Target: a density of 5.76 g/cm³ for ZnPbP2 (I-42d), within 0.01 g/cm³. I vary the biaxial strain in the (001) plane and calculate with r2SCAN, using the unnamed plane-wave code. Runs are possible at 0, +1, +2 and +3 % only.

I begin with +2 % and get 5.70 g/cm³. So far the result is too low. I know that stretching a crystal usually lowers its density. That points to 0 %, and there I got 5.82 g/cm³. Drawing a straight line through the last two results, I expect the target at about +1.0 %. At +1 %, the nearest setting, the result is 5.76 g/cm³. This result is within the tolerance, so no further runs are needed.